Screening films with (0001) faces for a specified electron affinity

Which of 11 films with (0001) faces has an electron affinity of 3.74 eV, within 0.10 eV? To find out, the electron affinity was calculated for one candidate after another with LDA in VASP. All structures had first been relaxed with PBEsol, and these relaxed structures were then used for the calculations.

For each of the candidates, the band gap is known from previous calculations. These values are given below.

```
candidate       crystal structure    film  band gap (eV)
CdSnO3(0001)                  R-3  20.0 Å          1.359
Si3N4(0001)                P6_3/m   5.8 Å          2.297
GeO2(0001)                 P3_221   5.7 Å          2.000
Y2O3(0001)                   R-3c  10.0 Å          2.520
Al2S3(0001)                  R-3c   5.4 Å          1.934
Sc2O3(0001)                  R-3c   4.7 Å          2.523
Ti3Zn2O8(0001)               R-3m   9.4 Å          2.401
Al2O3(0001)                P3_121   5.5 Å          3.412
Sn3N4(0001)                P6_3/m   6.9 Å          0.198
LiNbO3(0001)                  R-3  14.2 Å          3.934
Lu2O3(0001)                 P-3m1  11.4 Å          3.543
```

The choice of candidates was guided by earlier results for films with (0001) faces, in which a larger band gap is mostly accompanied by a smaller electron affinity.

The calculation for Ti3Zn2O8(0001), the first candidate, gives 4.72 eV.

Since the result is too high, I moved to Lu2O3(0001), whose band gap is larger at 3.543 eV, and this gives 3.25 eV.

Based on a straight line through the last two results, the band gap needed is about 3.162 eV. The closest remaining candidate is Al2O3(0001) (3.412 eV), giving 3.75 eV.

Since this is within the tolerance, the search ended here with the crystal that was being looked for, having needed three runs.